Here we have 14 crystals of space group P2/m, and we want the one whose mean nearest-neighbour distance is 2.307 Å, within 0.040 Å. We'll compute mean nearest-neighbour distance candidate by candidate with HSE06 in VASP 6.6.1.

What we do know up front is the mean atomic mass of every candidate:

```
candidate  mean atomic mass (u)
ScAg2AsS4                  58.0
Cd4SiGeO8                  48.5
GaInAg2O4                  58.0
YScAlInN4                  41.5
InAgSO                     67.7
Pb3TeSe2                  151.2
ScInAg2S4                  63.0
Sc2AlInN4                  36.0
ScAg2BiS4                  74.7
YSc2InN4                   43.7
YAl2InN4                   39.2
ScAg2SbS4                  63.8
Sc2CuAgO4                  40.7
Pb4TeSeS2                 137.4
```

So to pick the next candidate, we lean on what earlier results show for crystals of space group P2/m: those with a higher mean atomic mass mostly have a larger mean nearest-neighbour distance.

We start with Pb4TeSeS2, and its mean nearest-neighbour distance comes out at 3.044 Å.

Too high. Next is InAgSO, whose mean atomic mass is lower at 67.7 u, and it gives 2.291 Å.

That's on target: InAgSO gives 2.291 Å, and it took two runs in total.